## Effect of biaxial strain in the (111) plane on the band gap of AlP (zinc blende)

This search finds the biaxial strain in the (111) plane that brings the band gap of AlP (zinc blende) to 1.28 eV, with a tolerance of 0.01 eV. All runs were done with LDA in GPAW. Keep in mind that the calculations are available at -2.4, -1.6, -0.8 and 0 % and at no other settings.

A first calculation at -2.4 % returns 1.19 eV.

Starting from an extreme setting, the first result was too low. Settings on that side are exhausted by definition, so we move inward to -1.6 %. The result there is 1.28 eV.

This is acceptably close to the target of 1.28 eV, so the search is complete.